The aim is to find the strain along [100] under uniaxial stress that brings the uniaxial stress of ZnAgPt6 (P4/mmm) to -1.12 GPa, within 0.10 GPa. We answer this with PET-OMAD-S in UPET 0.3.1. The available settings are limited to -1, -0.5, +0.5 and +1 %.

The search begins at -0.5 %, which gives -0.55 GPa.

We know that more stretching needs more tensile stress. As the present value is too high, the search continues with -1 % and obtains -1.10 GPa. The result meets the target of -1.12 GPa within the tolerance, so the search stops after two runs.